### Screening crystals that contain silicon for a target effective hole mass

We search 11 crystals that contain silicon for an effective hole mass of 0.550 mₑ. The tolerance is 0.100 mₑ. Candidates are calculated one after the other with GLLB-SC in GPAW 26.7.0. Structural relaxation was done separately, with r2SCAN.

The minimum direct gap of the candidates, from earlier calculations, is listed below.

| candidate | structure | minimum direct gap (eV) |
|---|---|---|
| Si11Ge | Cm | 1.049 |
| TiSi3O8 | P3m1 | 6.880 |
| HfTiSi2O8 | Pmmm | 3.522 |
| Zn2SiSnO6 | R3 | 4.223 |
| Si9C | I-4 | 1.691 |
| Si2Ge3Sn | Imm2 | 0.838 |
| ZnSiN2 | R-3m | 4.478 |
| SiSn | zinc blende | 1.230 |
| Si2SnC3 | P6_3mc | 3.351 |
| SiGe3O8 | C2 | 6.901 |
| ZnSiAsP | Cc | 2.014 |

The choice follows a trend from earlier results for crystals that contain silicon: where the minimum direct gap is larger, the effective hole mass is mostly larger.

For Si2Ge3Sn, the first candidate, the effective hole mass is 0.109 mₑ.

Since this is too low, a crystal with a larger minimum direct gap is taken next: Si9C, with a minimum direct gap of 1.691 eV, which gives 0.371 mₑ.

A straight line through the last two results puts the target at a minimum direct gap of about 2.274 eV. Of the remaining candidates, ZnSiAsP comes nearest, at 2.014 eV. It gives 0.254 mₑ.

Against expectation, ZnSiAsP moved the result away from the target. Minimum direct gap is only part of the picture. The search continues. Since the value is too low, we try Si2SnC3. Its minimum direct gap of 3.351 eV is larger. The result is 0.483 mₑ.

This crystal is the one sought, and the search stops.